This search looked for a crystal among 11 crystals that contain aluminium whose effective electron mass was 0.81 mₑ to within 0.02 mₑ. Each candidate was calculated separately with r2SCAN in the unnamed code. Earlier calculations had already given minimum direct gap for every candidate. These values are listed below.

| candidate | structure | minimum direct gap (eV) |
|---|---|---|
| Al2SbAs | Pmm2 | 1.31 |
| AlCd2AgSe4 | I-42m | 1.30 |
| Al5Sb3P2 | R3m | 0.77 |
| YAlN2 | P4/mmm | 0.93 |
| AlCuO2 | R-3m | 2.86 |
| Al5Ga3As4P4 | Cm | 0.71 |
| Al3Si5N9O | Pbcm | 2.25 |
| CaHfAl2O6 | P4/mmm | 3.38 |
| Zn2AlAgSe4 | I-42m | 1.66 |
| ScAlGa4N6 | Cm | 2.84 |
| CaHfAl2O6 | R32 | 4.56 |

Among crystals that contain aluminium, a larger minimum direct gap had mostly gone with a larger effective electron mass in earlier results, and the choice was guided by this. Starting with AlCd2AgSe4, the result was 0.13 mₑ. To bring the value up toward the target, CaHfAl2O6 (R32) was taken next for its larger minimum direct gap of 4.56 eV. The result was 0.82 mₑ. This crystal was within the tolerance of the target, and the search ended after two runs.